### Search for the biaxial strain in the (100) plane that sets the mean nearest-neighbour distance of SiO2 (I-4m2)

At what biaxial strain in the (100) plane does the mean nearest-neighbour distance of SiO2 (I-4m2) reach 1.5878 Å, within 0.0008 Å? Calculations with Vashishta in LAMMPS are used to answer this. Calculations are available only at -1.5, -0.75, 0, +0.75 and +1.5 %.

The first run, at 0 %, gives 1.5918 Å.

The value so far is too high. Since stretching a crystal usually moves its atoms apart, the next setting is -0.75 %, which gives 1.5878 Å.

With this result inside the tolerance, the search is complete after two runs.